Our task is to find, among 10 crystals of space group Pmmm, a crystal with a Fermi velocity of 3.8 ×10⁵ m/s, within 0.1 ×10⁵ m/s. Each candidate is calculated in turn with r2SCAN, using VASP.

Earlier calculations provide the volume per atom for each of the candidates, and we collect these values in the table that follows.

| candidate | volume per atom (Å³) |
|---|---|
| TiVGe2 | 15.09 |
| NiCuPdSb | 14.43 |
| CoCuAgSn | 14.79 |
| ZrTiSiGe | 17.12 |
| ZrNbSi2 | 16.87 |
| ZrTiSi2 | 16.22 |
| Co2NiPt | 12.07 |
| TaVSi2 | 14.23 |
| CoPdPtW | 14.19 |
| ScNbH2 | 11.68 |

Within crystals of space group Pmmm, earlier results show that a higher Fermi velocity is mostly found together with a larger volume per atom, and we let this guide the choice.

Our first choice is Co2NiPt, for which we obtain 3.6 ×10⁵ m/s. As the last result is too low, we pick CoPdPtW, whose volume per atom of 14.19 Å³ is larger, and find 2.8 ×10⁵ m/s. Against the rule of thumb, the result for CoPdPtW moved away from the target, so the volume per atom alone does not settle the matter. We proceed with the next step. To raise the result, a candidate with a larger volume per atom is selected: ZrNbSi2 (16.87 Å³), giving 5.5 ×10⁵ m/s. By a linear estimate from the last two results, the target should lie at a volume per atom of about 15.18 Å³. The candidate left that comes nearest is TiVGe2, with 15.09 Å³, and its result is 4.0 ×10⁵ m/s. If we draw a straight line through the last two results, the target falls at a volume per atom of roughly 14.85 Å³. The closest remaining candidate is CoCuAgSn, at 14.79 Å³, which yields 3.8 ×10⁵ m/s. This crystal thus meets the target of 3.8 ×10⁵ m/s within the tolerance, and the search is complete after five runs.